**Finding the biaxial strain in the (110) plane that gives Si (diamond) the wanted minimum optical phonon frequency**

The question here is what biaxial strain in the (110) plane brings the minimum optical phonon frequency of Si (diamond) to 499.59 cm⁻¹, to within 2.00 cm⁻¹. Calculations with PBE in SIESTA answer it. For this check, the available settings are -1.5, -0.75, +0.75 and +1.5 %, so the answer has to come from one of those.

At -0.75 % the result is 517.09 cm⁻¹.

The value is above the target, but one run says nothing about the slope. A second run at +0.75 % gives 500.83 cm⁻¹.

That is within the tolerance, so the search stops here.